**Setting biaxial strain in the (111) plane for a target density in Si5Ge3 (P-43m)**

The question is at which biaxial strain in the (111) plane the density of Si5Ge3 (P-43m) reaches 3.421 g/cm³, within 0.010 g/cm³. Calculations with MACE-MPA-0 in MACE 0.3.16 answer it. Only the settings -2.4, -1.2, 0, +1.2 and +2.4 % are available for runs.

Starting at 0 % gives a value of 3.479 g/cm³. It is known that stretching a crystal usually lowers its density. The value reached so far is too high. The next run therefore uses +2.4 %. Its result is 3.356 g/cm³.

By a linear estimate, the target lies near +1.1 %. The next run uses +1.2 %, which is nearest. It gives 3.417 g/cm³. The tolerance is met. The search is complete after three runs.

The following table records each run described above, from first to last.

| strain (%) | density (g/cm³) |
|---|---|
| 0 | 3.479 |
| 2.4 | 3.356 |
| 1.2 | 3.417 |